Pressure needed for Zr3HfO8 (P4/mmm) to reach a target change in volume per atom

For Zr3HfO8 (P4/mmm), the pressure was sought at which the change in volume per atom equalled -1.076 % to within 0.080 %. All runs used LDA in Quantum ESPRESSO 7.5. Runs were restricted to 1.5, 3, 4.5 and 6 GPa.

The search started at 6 GPa, which gave -2.079 %. The initial setting was at one end of the range, and the result was too low. All remaining candidates lay on one side of it. The next run used 3 GPa and gave -1.069 %. The result met the target of -1.076 % within the tolerance, so no further runs were made. By interpolating between the runs, -1.076 % itself corresponded to roughly 3.02 GPa.